Setting the density of Zr3Nb3C2N4 (P4mm): a search over biaxial strain in the (001) plane

Calculations with PET-MAD-S 1.6 in UPET determine the biaxial strain in the (001) plane at which Zr3Nb3C2N4 (P4mm) has a density of 7.21 g/cm³, to within 0.03 g/cm³. Runs are available only at -1.5, 0, +1.5 and +3 %.

Run 1 at 0 % yields 7.45 g/cm³. The result so far is too high, and stretching a crystal usually lowers its density. This points to +1.5 %, which gives 7.28 g/cm³.

Right direction, too short a step. The next run, at +3 %, gives 7.11 g/cm³. The search stops with no accepted setting. The results for +1.5 % and +3 %, which are neighbouring settings, enclose the target of 7.21 g/cm³, but both miss the tolerance. +1.5 % gives the nearest value, 7.28 g/cm³. A linear estimate places the target near +2.1 %.

The following table lists each of the runs above in the order in which they were carried out.

| strain (%) | density (g/cm³) |
|---|---|
| 0 | 7.45 |
| 1.5 | 7.28 |
| 3 | 7.11 |